Which of 8 crystals that contain niobium has a maximum zone-centre phonon frequency without LO shift of 740.7 cm⁻¹, within 9.0 cm⁻¹? We answer this one candidate at a time. Each calculation uses SevenNet-l3i5 in SevenNet 0.13.0. Earlier calculations give the mean nearest-neighbour distance of each candidate. The table lists these values.

| candidate | mean nearest-neighbour distance (Å) |
|---|---|
| HfTi4NbN6 (P3m1) | 2.152 |
| KScNb2O6 (P4/mmm) | 2.168 |
| NbMoSi3C5 (P3m1) | 1.941 |
| Ta2NbRu3 (P4/mmm) | 2.742 |
| Sr3MgNb2O9 (P-3m1) | 2.161 |
| MgNb2Pb3O9 (P-3m1) | 2.138 |
| Nb2SnPb3O9 (P-3m1) | 2.150 |
| ScNbO4 (Cmmm) | 2.025 |

We limit the rule to crystals that contain niobium. For these, earlier results show that a larger mean nearest-neighbour distance mostly means a lower maximum zone-centre phonon frequency without LO shift. The next candidate is chosen accordingly.

The first candidate is NbMoSi3C5. Its maximum zone-centre phonon frequency without LO shift comes out as 863.7 cm⁻¹.

This is too high. So a crystal with a larger mean nearest-neighbour distance comes next. That is ScNbO4, with a mean nearest-neighbour distance of 2.025 Å. It gives 768.7 cm⁻¹.

A linear estimate asks for a mean nearest-neighbour distance of about 2.050 Å. Of the remaining crystals, MgNb2Pb3O9 is nearest, with 2.138 Å. This gives 798.4 cm⁻¹.

The value for MgNb2Pb3O9 moved further from the target. The tendency with mean nearest-neighbour distance does not hold here. The search proceeds. We are above the target, and a crystal with a larger mean nearest-neighbour distance comes next: KScNb2O6, at 2.168 Å. Its result is 744.5 cm⁻¹.

This crystal meets the target of 740.7 cm⁻¹. The search stops here.